The question is which pressure brings the mean nearest-neighbour distance of CsInO2 (P6_3/mmc) to 2.4058 Å, within 0.0050 Å. It is answered with MACE-MPA-0+D3(BJ) in MACE 0.3.16. Values are available at 0, 4, 8 and 16 GPa. Other settings have no entries.

Run 1 is at 0 GPa. The result is 2.4571 Å. The value so far is too high. Since pressure usually brings the atoms closer together, the next run uses 4 GPa. It gives 2.4280 Å. Drawing a straight line through the last two results puts the target near 7.1 GPa. The closest setting we can use is 8 GPa. The result is 2.4034 Å. The result is within the tolerance, so no further run is needed.

All runs from this search are listed below in the order they were made.

<table>
<tr><th>pressure (GPa)</th><th>mean nearest-neighbour distance (Å)</th></tr>
<tr><td>0</td><td>2.4571</td></tr>
<tr><td>4</td><td>2.4280</td></tr>
<tr><td>8</td><td>2.4034</td></tr>
</table>